At what strain along [001] under uniaxial stress does the mean nearest-neighbour distance of BaLiGaP2 (I-4m2) come to 2.651 Å (within 0.001 Å)? To find out, we ran PBE+D3 calculations in GPAW. The available settings are -2, -1, 0, +1 and +2 %, and no others can be run.

At −2 %, the first calculation gives 2.648 Å.

Running 0 % next gives 2.654 Å. The choice of side comes from the fact that stretching a crystal usually moves its atoms apart, and the value before it was too low.

From a straight line through the last two points, the target should be at roughly −1.0 %. At −1 %, the nearest setting, we get 2.651 Å.

This is close enough to the target of 2.651 Å, which ends the search after three runs.